# Locating a target formation energy among crystals that contain titanium

Among 11 crystals that contain titanium, the one with a formation energy of −2.7078 eV/atom, within 0.1000 eV/atom, was sought. The formation energy was calculated for one candidate at a time at the PBE level with VASP 6.6.1.

Earlier calculations provide the volume per atom for every candidate. These values are given below.

```
candidate    structure  volume per atom (Å³)
HfTi3Si6Ge2         P2                 15.20
TiCo6Ge6        P6/mmm                 13.00
Ti3Fe5B2        P4/mbm                 10.84
LiLaTi2O6       P4/mmm                 11.82
TiTa2Nb2N5         R3m                 10.57
Ti2ZnNi         P4/mmm                 14.60
TiSiO4         P-42_1m                  9.32
Hf2TiC2N          P3m1                 11.57
CeTi2Ga2Sb        P4mm                 21.64
Ti2CrWN4         P-3m1                  9.63
Hf3TiCN3          P4mm                 11.47
```

Candidates were selected with the help of earlier results for crystals that contain titanium, which show that a larger volume per atom mostly coincides with a higher formation energy. A value of −1.0953 eV/atom was obtained for the first candidate, TiTa2Nb2N5. The value being above the target, the next candidate was TiSiO4, which has a smaller volume per atom (9.32 Å³). It gave −2.7570 eV/atom. The target is met by TiSiO4, with a value of −2.7570 eV/atom, after two runs.